This search sought the pressure giving Al2GaInO6 (R3) a lattice parameter a of 5.069 Å, within 0.002 Å. All runs used PET-OMat-S with UPET. Runs were possible only at 0, 2, 4 and 6 GPa.

The first run, at 0 GPa, gave 5.084 Å. The value so far was too high. Since pressure usually shortens the lattice parameters, the next run used 4 GPa, which gave 5.055 Å.

From a straight line through the last two points, the target lay at about 2.1 GPa. A run at the nearest available setting, 2 GPa, returned 5.069 Å. The result fell inside the tolerance, so no further runs were made. The search took three runs.